Calculations with r2SCAN in GPAW are used to find, among 13 crystals that contain yttrium, a crystal with a mean nearest-neighbour distance of 2.65 Å, within 0.04 Å. The candidates are treated one at a time.

The following table lists the known mean atomic mass of each candidate.

```json
[
  {"candidate": "YTiAl2O6", "structure": "R3", "mean atomic mass (u)": 28.67},
  {"candidate": "YOF", "structure": "R-3m", "mean atomic mass (u)": 41.30},
  {"candidate": "YInAu2", "structure": "Heusler", "mean atomic mass (u)": 149.42},
  {"candidate": "YMg2SbC", "structure": "P4/mmm", "mean atomic mass (u)": 54.26},
  {"candidate": "Y2H2C", "structure": "I-4m2", "mean atomic mass (u)": 38.37},
  {"candidate": "YAlN2", "structure": "P4/nmm", "mean atomic mass (u)": 35.98},
  {"candidate": "YSc5N6", "structure": "Pmmm", "mean atomic mass (u)": 33.14},
  {"candidate": "Cs2NaYCl6", "structure": "Fm-3m", "mean atomic mass (u)": 59.04},
  {"candidate": "Y3BiCl12", "structure": "Im-3m", "mean atomic mass (u)": 56.32},
  {"candidate": "Cs2NaYF6", "structure": "Fm-3m", "mean atomic mass (u)": 49.17},
  {"candidate": "YAl3N4", "structure": "P3m1", "mean atomic mass (u)": 28.23},
  {"candidate": "KYNb2O6", "structure": "I-42m", "mean atomic mass (u)": 40.98},
  {"candidate": "YF3", "structure": "Fm-3m", "mean atomic mass (u)": 36.48}
]
```

For crystals that contain yttrium, previous results suggest that the mean atomic mass and the mean nearest-neighbour distance tend to rise together: those with a higher mean atomic mass mostly have a larger mean nearest-neighbour distance. This serves as a guide in the present search. For YTiAl2O6, the first crystal considered, the mean nearest-neighbour distance comes out as 1.96 Å. To raise the result, a candidate with a higher mean atomic mass is selected, namely Cs2NaYCl6 (59.04 u). It yields 2.87 Å. Drawing a straight line through the two most recent results, the target corresponds to a mean atomic mass of roughly 51.70 u. Among the candidates left, Cs2NaYF6, with 49.17 u, lies closest, and its calculation gives 2.39 Å. A straight line through the last two results places the target at a mean atomic mass of about 54.52 u. Of the remaining candidates, YMg2SbC comes nearest, with 54.26 u, and it gives 2.46 Å. Since the result falls short of the target, the next candidate is chosen with a higher mean atomic mass. This is Y3BiCl12, with a mean atomic mass of 56.32 u, and its calculation yields 2.63 Å. The deviation from the target lies within the tolerance. This crystal is accordingly the one sought, found after five runs.